We looked for a formation energy of −0.577 eV/atom, within 0.040 eV/atom, among 10 crystals of space group P3m1 that contain carbon. One candidate at a time was calculated with AM05 in VASP. The table below lists the volume per atom of each candidate, taken from earlier calculations.

```json
[
  {"candidate": "NbVBC", "volume per atom (Å³)": 10.2},
  {"candidate": "VGeSnC", "volume per atom (Å³)": 17.8},
  {"candidate": "GeSnPbC", "volume per atom (Å³)": 22.3},
  {"candidate": "NbAlCN", "volume per atom (Å³)": 12.4},
  {"candidate": "TaSiC2", "volume per atom (Å³)": 12.1},
  {"candidate": "Si2Ge3C", "volume per atom (Å³)": 18.4},
  {"candidate": "Ge3C", "volume per atom (Å³)": 17.3},
  {"candidate": "NbMoSiC", "volume per atom (Å³)": 12.9},
  {"candidate": "SnGeSiC", "volume per atom (Å³)": 18.5},
  {"candidate": "WMoSiC", "volume per atom (Å³)": 12.3}
]
```

In earlier results for crystals of space group P3m1 that contain carbon, crystals whose volume per atom is larger mostly have a higher formation energy. We rely on this trend when selecting candidates.

The first candidate was Ge3C, with a formation energy of 0.560 eV/atom.

To lower the result, the next candidate needed a smaller volume per atom. NbVBC, with 10.2 Å³, gave −0.560 eV/atom.

It is therefore the crystal that was looked for. The search required two runs.